For Ba3SrTa2O9 (P-3m1), the aim is a volume per atom of 15.68 Å³ within 0.03 Å³. The biaxial strain in the (11-20) plane is varied, and each setting is calculated with PET-MAD-S 1.6 in UPET. Only the settings -1.6, -0.8, 0, +0.8 and +1.6 % were available for the runs.

A first calculation at 0 % gives a value of 15.51 Å³. With the value too low, the choice of the next setting follows from the fact that stretching a crystal usually gives it more volume. Accordingly, +0.8 % is tried next, and it yields 15.67 Å³. The result is close enough to the target of 15.68 Å³, and the search stops after two runs.